To identify which of 14 crystals of space group Pnma has a longitudinal speed of sound of 2.363 km/s, within 0.100 km/s, candidates are calculated singly with PET-MAD-S 1.6 in UPET. For each candidate, the mean nearest-neighbour distance from previous calculations is given in the table below.

| candidate | mean nearest-neighbour distance (Å) |
|---|---|
| CuAsS2 | 2.24 |
| KTlTe | 3.29 |
| AgSbS2 | 2.50 |
| AgSbS | 2.47 |
| CaPb2 | 3.26 |
| TlPbI3 | 3.26 |
| SnAs2S4 | 2.38 |
| RbTlTe | 3.35 |
| SrSi2 | 2.68 |
| TiSi | 2.47 |
| ThPd | 2.98 |
| CsAlH4 | 1.87 |
| CuPSe | 2.22 |
| CsPbI3 | 3.34 |

Earlier results for crystals of space group Pnma show that a larger mean nearest-neighbour distance mostly comes with a lower longitudinal speed of sound. This trend guides the choice of candidates.

The calculation for KTlTe, chosen first, gives a longitudinal speed of sound of 1.660 km/s.

This is below the target, so the next candidate has a smaller mean nearest-neighbour distance: ThPd, with a mean nearest-neighbour distance of 2.98 Å. It gives 3.311 km/s.

Too high. Moving to a larger mean nearest-neighbour distance, the next candidate is CaPb2 (3.26 Å), with a result of 2.388 km/s.

The result agrees with the target of 2.363 km/s within the tolerance. The search ends with this crystal.